## Biaxial strain in the (0001) plane as a means to set the minimum direct gap of MgZnO2 (R-3m)

HSE06@PBE calculations with GPAW 26.7.0 locate the biaxial strain in the (0001) plane giving MgZnO2 (R-3m) a minimum direct gap of 5.05 eV (tolerance 0.01 eV). Geometries come from an earlier relaxation with PBEsol. The accessible settings are restricted to -4.5, -3, -1.5 and 0 %.

The run at 0 % returns 4.85 eV. An end setting was tried first, and its result fell below the target. Settings on one side are left, so -1.5 % is run next, yielding 4.96 eV. A straight line through the last two runs reaches the target at about -2.7 %. The nearest available setting, -3 %, gives 5.05 eV. This meets the target of 5.05 eV within tolerance, ending the search after three runs.